# AlGa2P3 (P3m1): setting the strain normal to the plane by biaxial strain in the (11-20) plane

The aim is to find the biaxial strain in the (11-20) plane at which the strain normal to the plane of AlGa2P3 (P3m1) reaches -0.4 %, to within 0.1 %. Calculations with MACE-MPA-0 in MACE are used for this. The available settings are limited to -1, -0.5, +0.5 and +1 %.

The search starts at -1 %, which gives 0.7 %. Current value: too high. As a crystal that is stretched in a plane usually gets thinner across it, the search turns to -0.5 %, which returns 0.4 %. A straight line through the last two runs reaches the target at about +0.83 %. The nearest available setting is +1 %, which gives -0.7 %. A linear estimate from the last two runs puts the target near +0.59 %. The closest setting available, +0.5 %, gives -0.3 %. This is within the tolerance, so the search ends.